Among 12 films with (100) faces, one is sought whose surface energy equals 1.10 J/m² to within 0.07 J/m². Candidates are calculated in turn with PET-OMat-S+D3(BJ), using UPET. For each of the candidates, the mean nearest-neighbour distance is already known from previous calculations and is shown below.

| candidate | crystal structure | film | mean nearest-neighbour distance (Å) |
|---|---|---|---|
| CoIrSi2(100) | P2_1 | 9.2 Å | 2.3046 |
| K2NiAs2(100) | Cmcm | 12.8 Å | 2.7151 |
| Cd5Te2Se3(100) | Imm2 | 4.5 Å | 2.6401 |
| AlIn2AsP2(100) | Imm2 | 6.2 Å | 2.4386 |
| KMgAs(100) | P4/nmm | 9.2 Å | 2.8477 |
| Ga2In3P5(100) | C2 | 4.5 Å | 2.3928 |
| HgCdTe2(100) | Pmn2_1 | 6.9 Å | 2.7969 |
| GaInAg2Se4(100) | I-4 | 6.0 Å | 2.4545 |
| AlGaO3(100) | C2/m | 5.9 Å | 1.8191 |
| Ga3Fe(100) | P4_2/mnm | 12.4 Å | 2.3864 |
| MgSiN2(100) | Pna2_1 | 5.3 Å | 1.7465 |
| BiVO4(100) | I4_1/amd | 3.7 Å | 1.8283 |

The choice follows a trend seen in earlier results for films with (100) faces, in which a larger mean nearest-neighbour distance mostly goes with a lower surface energy.

The search begins with GaInAg2Se4(100). Its surface energy is calculated to be 0.68 J/m². As the result falls short of the target, the next candidate should have a smaller mean nearest-neighbour distance. CoIrSi2(100), with 2.3046 Å, gives 2.82 J/m². According to a linear estimate, a mean nearest-neighbour distance of approximately 2.4251 Å should meet the target. The nearest of the remaining crystals is AlIn2AsP2(100), whose mean nearest-neighbour distance is 2.4386 Å, and the calculation gives 0.89 J/m². On a linear estimate from the two most recent results, the target corresponds to a mean nearest-neighbour distance near 2.4240 Å. The closest remaining candidate is Ga2In3P5(100), at 2.3928 Å. Its result is 1.10 J/m². The search thus ends with this crystal, whose value matches the target of 1.10 J/m² within the tolerance.